**Screening crystals that contain zinc for a target formation energy**

Calculations with PBEsol in SIESTA 5.4.2 are made one candidate at a time to find which of 11 crystals that contain zinc has a formation energy of -0.1905 eV/atom, within 0.0400 eV/atom.

The candidates and their known mean atomic mass are as follows.

| candidate | mean atomic mass (u) |
|---|---|
| MgZnSi2N4 (Pc) | 25.2 |
| BaZn2Si2 (Imm2) | 64.9 |
| Zn3Pt3Sn2 (Pmm2) | 127.3 |
| ZnSnSbP (I2_12_12_1) | 84.2 |
| ZnS (P3m1) | 48.7 |
| ZnCd3Se4 (Cm) | 89.8 |
| ZnCdHg2Te4 (Cm) | 136.2 |
| ZnCoSO (P3m1) | 43.1 |
| Zn2GaCuS4 (I-42m) | 49.0 |
| MgZn6CdO8 (Imm2) | 41.1 |
| Zn2Hg3Te4Se (Cm) | 132.2 |

The choice of candidates follows a trend seen in earlier results for crystals that contain zinc, where a higher mean atomic mass mostly goes with a higher formation energy. The search starts with MgZn6CdO8, which gives -1.5979 eV/atom. Too low. Moving to a higher mean atomic mass, the next candidate is ZnCdHg2Te4 (136.2 u), with a result of -0.1874 eV/atom. This lies inside the tolerance, which identifies this crystal as the one sought.